Which of these 9 films that contain sulfur has an electron affinity of 3.23 eV, within 0.04 eV? We calculate the electron affinity one candidate at a time with PBE in SIESTA 5.4.2. Structure relaxation was done first, with PBEsol, and the values here build on those structures.

Earlier calculations provide the band gap for every candidate, listed in the following table.

| candidate | crystal structure | film | band gap (eV) |
|---|---|---|---|
| Zn2SeS(100) | Pmn2_1 | 7.8 Å | 2.849 |
| LiGaSeS(100) | Pmn2_1 | 5.8 Å | 1.948 |
| ZrS2(001) | P2_1/c | 12.4 Å | 1.002 |
| Zn5Te2S3(100) | C2 | 13.4 Å | 1.306 |
| Si5S2O8(100) | – | 10 Å, S at the surface | 0.742 |
| SnS(010) | Pnma | 8.0 Å | 1.073 |
| Zn3Hg2SeS4(11-20) | R3m | 4.0 Å | 2.500 |
| MgHg2Te2S(100) | Imm2 | 6.7 Å | 0.938 |
| Zr3Sn3Se2S10(110) | – | 8 Å, Se at the surface | 0.717 |

In earlier results for films that contain sulfur, the electron affinity was mostly smaller where the band gap was larger. This tells us which candidate to try next. We start with Zn3Hg2SeS4(11-20): 3.38 eV. Too high. We move to a larger band gap and take Zn2SeS(100), with 2.849 eV, which gives 3.25 eV. The search stops with this crystal, since it is the one we were looking for.